For Si3GeO8 (C2), we look for the biaxial strain in the (001) plane that brings the strain normal to the plane to 0.429 %, allowing a deviation of 0.030 %, and we do so by running PET-OMAD-S calculations in UPET. In answering this, we are restricted to the settings at which a run can be made, namely -2.4, -1.2, +1.2 and +2.4 %.

Our first run is made at +1.2 % and returns 0.194 %. We are below the target and need a second point to see which way to go. At -1.2 % the calculation gives -0.176 %. By a linear estimate from the last two runs, the target should lie at about +2.7 %. The run at +2.4 %, the nearest setting available, gives 0.416 %. The run at +2.4 % gives 0.416 %, which meets the target, so we stop here after three runs.